At which strain along [110] under uniaxial stress does the density of SnO (P4/nmm) come to 6.539 g/cm³, within 0.010 g/cm³? I answered this with calculations using r2SCAN+D3(BJ) in VASP. Only -2.4, -1.2, 0, +1.2 and +2.4 % can be used as settings.

Starting at 0 %, I obtain 6.494 g/cm³. The value so far is too low. Since stretching a crystal usually lowers its density, I moved to -2.4 %, which gave 6.604 g/cm³.

A linear estimate from the last two points gives about -1.0 %, so I chose the nearest available setting, -1.2 %. This yields 6.545 g/cm³. This is within the tolerance of the target, so I stopped the search here.